Which of 16 crystals that contain zirconium has a bulk modulus of 174 GPa, within 5 GPa? We calculate the bulk modulus one candidate at a time with PET-MAD-S 1.6 in UPET 0.3.1. Below, each candidate is given with its mean nearest-neighbour distance from prior calculations.

```
candidate                  mean nearest-neighbour distance (Å)
ZrHf5C2N4 (C2/m)                                         2.259
Zr3HfC2N2 (Cmmm)                                         2.307
ZrHfAl4 (F-43m)                                          2.782
ZrNbSi4 (Amm2)                                           2.539
ZrHfTi2N4 (Cm)                                           2.156
ZrW2C3 (P-3m1)                                           2.211
Zr4Hf3N7 (Immm)                                          2.260
ZrAlAg (Imma)                                            2.811
Zr2Hf2SeS7 (Cm)                                          2.563
ZrNF (half-Heusler)                                      2.240
ZrTiNb4Si12 (P2)                                         2.556
PbZrO3 (cubic perovskite)                                2.251
Sc3ZrN4 (Pm-3m)                                          2.256
ZrHf2WC4 (C2/m)                                          2.251
ZrOs (CsCl type)                                         2.834
ZrGeO4 (I4_1/a)                                          1.833
```

Among crystals that contain zirconium, previous calculations indicate that those with a larger mean nearest-neighbour distance tend to have a lower bulk modulus. The search uses this trend. The search begins with ZrGeO4. Its calculated bulk modulus is 220 GPa. To lower the result, the search moves to a larger mean nearest-neighbour distance with ZrW2C3 (2.211 Å), which gives 287 GPa. ZrW2C3 departs from the rule of thumb, as its result lies further from the target. Factors beyond mean nearest-neighbour distance play a role. To lower the result, the search moves to a larger mean nearest-neighbour distance with ZrHfAl4 (2.782 Å), which gives 116 GPa. From a straight line through the latest two points, the target corresponds to a mean nearest-neighbour distance of about 2.588 Å. We calculate Zr2Hf2SeS7 (2.563 Å), the closest match, and obtain 45 GPa. Against expectation, the value for Zr2Hf2SeS7 moved away from the target, showing that mean nearest-neighbour distance is not all that counts. To raise the result, the search moves to a smaller mean nearest-neighbour distance with PbZrO3 (2.251 Å), which gives 169 GPa. No further candidates need to be examined, since this crystal meets the tolerance.